### A search among crystals that contain bismuth for a given degree of spin polarisation near the Fermi level

Which of 9 crystals that contain bismuth has a degree of spin polarisation near the Fermi level of 40 %, within 3 %? The degree of spin polarisation near the Fermi level is calculated for one candidate at a time, with PBE in Quantum ESPRESSO. The volume per atom of every candidate is known from earlier calculations. We list them below.

| candidate | volume per atom (Å³) |
|---|---|
| YMnBi2 (I4/mmm) | 26.09 |
| NbCu2BiO6 (R-3) | 13.15 |
| Sr2RuBiO6 (P4/mmm) | 14.78 |
| Sc2MnBiO6 (R3) | 12.60 |
| MnBiO3 (P4mm) | 12.59 |
| CrBiPO (P4/nmm) | 17.07 |
| BaMnPbBi (Imm2) | 33.03 |
| Mn6GaBi (P-6m2) | 13.58 |
| BaSrCrBiS6 (F-43m) | 25.06 |

For crystals that contain bismuth, earlier results link the volume per atom and the degree of spin polarisation near the Fermi level. A larger volume per atom mostly means a lower degree of spin polarisation near the Fermi level. The choice of candidates follows this rule. For MnBiO3, the first candidate, the calculated degree of spin polarisation near the Fermi level is 82 %. This is too high, so the next candidate has a larger volume per atom: BaSrCrBiS6, with 25.06 Å³. It gives 56 %. A straight line through the last two points suggests a volume per atom of about 32.73 Å³. The candidate left that comes nearest is BaMnPbBi, with 33.03 Å³. It gives 0 %. Joining the last two results by a straight line points to a volume per atom near 27.34 Å³. YMnBi2 is nearest among those left, with 26.09 Å³, and gives 42 %. This matches the target of 40 %. The search stops with this crystal.